Search among films that contain aluminium for a specified electron affinity

Question: which of 10 films that contain aluminium has an electron affinity of 4.96 eV, within 0.09 eV? The electron affinity is calculated for one candidate at a time with PBEsol+D3(BJ) in GPAW. Prior to the calculations, each structure was relaxed with r2SCAN.

For each candidate, the band gap is already known from earlier calculations:

```
candidate           crystal structure    film  band gap (eV)
AlInSbP(11-20)                    R3m   4.3 Å           1.71
AlGa2As2P(010)                     Cm   5.9 Å           0.35
AlIn2P3(010)                       Cc  10.5 Å           1.44
AlN(10-10)                   P6_3/mmc  17.2 Å           1.89
AlGaInN3(001)                    P2_1   9.8 Å           1.62
Al3As2P(100)                    I-4m2   6.0 Å           0.32
AlBN2(11-20)                     P3m1   5.7 Å           2.43
Al2InP3(11-20)                   P3m1   8.0 Å           1.42
Al4GaP5(100)                     Imm2   7.8 Å           1.37
Al3GaIn2As3P3(010)                 Cm  12.1 Å           1.12
```

Guided by earlier results for films that contain aluminium, where a larger band gap mostly came with a smaller electron affinity, the search picks candidates accordingly. AlN(10-10) was calculated first and gives 2.71 eV. The value is below target. A smaller band gap should help, so Al3As2P(100) (band gap 0.32 eV) was run next and gives 5.01 eV. The crystal meets the requirement, so no further candidates are checked. Total: two runs.